The aim here is to find which of 13 crystals of four elements has a volume per atom of 11.2 Å³ within 0.9 Å³, calculating the volume per atom with PBE+D3 in CP2K 2026.2 for one candidate at a time.

For every candidate, the table below gives the mean atomic mass, which was known beforehand.

```json
[
  {"candidate": "AlIn2AsN2", "structure": "P3m1", "mean atomic mass (u)": 59.9},
  {"candidate": "LuGaIn2O6", "structure": "R3", "mean atomic mass (u)": 57.0},
  {"candidate": "Zn2Cd2SeS3", "structure": "Pm", "mean atomic mass (u)": 66.3},
  {"candidate": "BiSbSe2Br2", "structure": "P2_1/m", "mean atomic mass (u)": 108.1},
  {"candidate": "Cs2InAuBr6", "structure": "Fm-3m", "mean atomic mass (u)": 105.7},
  {"candidate": "AlGaIn2O6", "structure": "P-6m2", "mean atomic mass (u)": 42.2},
  {"candidate": "KLiAgI3", "structure": "Pmm2", "mean atomic mass (u)": 89.1},
  {"candidate": "AlGaSbP", "structure": "P3m1", "mean atomic mass (u)": 62.4},
  {"candidate": "LiAs2HO6", "structure": "R32", "mean atomic mass (u)": 25.4},
  {"candidate": "Cs2InAgBr6", "structure": "Fm-3m", "mean atomic mass (u)": 96.8},
  {"candidate": "Cu2SnPbTe4", "structure": "I-4", "mean atomic mass (u)": 120.4},
  {"candidate": "Ga2InSbAs2", "structure": "P3m1", "mean atomic mass (u)": 87.6},
  {"candidate": "KInSeO", "structure": "Pmm2", "mean atomic mass (u)": 62.2}
]
```

Since earlier results for crystals of four elements mostly pair a higher mean atomic mass with a larger volume per atom, candidates were chosen with this in mind.

For AlGaSbP, the first candidate, the calculated volume per atom is 25.0 Å³. The value is too high, which points to a crystal with a lower mean atomic mass, and LiAs2HO6, whose mean atomic mass is 25.4 u, yields 8.4 Å³. Drawing a straight line through the last two points gives a mean atomic mass of roughly 31.6 u for the target, and the nearest remaining candidate, AlGaIn2O6 (42.2 u), yields 11.6 Å³. This is the crystal that was sought, and the search ends here.